The target is a density of states near the Fermi level of 0.74 states/eV per atom, within 0.02 states/eV per atom, among 8 crystals of space group P4mm that contain tungsten. We evaluate the candidates singly with LDA in GPAW. A relaxation with PBEsol precedes these calculations and fixes the structures.

The known mean atomic mass of all candidates appears in the table below.

```
candidate  mean atomic mass (u)
TiNiCuW                    88.5
TiCr2WC2                   60.0
TiCuPtW                   122.6
AlCoCuW                    83.3
WMoS6                      59.0
TiCuRuW                    99.1
TiCuAgW                   100.8
TiCuIrW                   121.9
```

The search draws on earlier results for crystals of space group P4mm that contain tungsten, in which the density of states near the Fermi level is mostly higher where the mean atomic mass is higher. Our first calculation, on TiCr2WC2, returns 0.61 states/eV per atom. The value falls short, so we move to AlCoCuW, with a higher mean atomic mass of 83.3 u. It returns 0.58 states/eV per atom. The result for AlCoCuW moves away from the target, against the rule of thumb, so the mean atomic mass is not all that counts. The search goes on. Since the value lies below the target, we choose a higher mean atomic mass and calculate TiCuAgW (100.8 u), which gives 0.99 states/eV per atom. A linear estimate from the last two results suggests a mean atomic mass of about 90.1 u. Among those left, TiNiCuW is closest with 88.5 u. Its result is 0.75 states/eV per atom. The search therefore ends with this crystal after four runs.